Finding the biaxial strain in the (001) plane that gives Sc2TaNbO8 (Pnc2) a chosen minimum direct gap

The task is to find the biaxial strain in the (001) plane at which Sc2TaNbO8 (Pnc2) has a minimum direct gap of 3.32 eV. A result within 0.01 eV counts. We use r2SCAN in VASP. We can only run the calculation at a fixed set of settings. These are -1.2, 0, +1.2 and +2.4 %.

We start at 0 %. The result is 3.51 eV. The result lies above the target. One run gives no direction, so we test -1.2 %. That gives 3.61 eV.

Fit a straight line to the last two points. The target falls at roughly +2.3 %. So we run at +2.4 %, the nearest setting. We get 3.32 eV. That meets the tolerance. No further runs are needed.

Here is the full list of runs. The order is the order of calculation.

| strain (%) | minimum direct gap (eV) |
|---|---|
| 0 | 3.51 |
| -1.2 | 3.61 |
| 2.4 | 3.32 |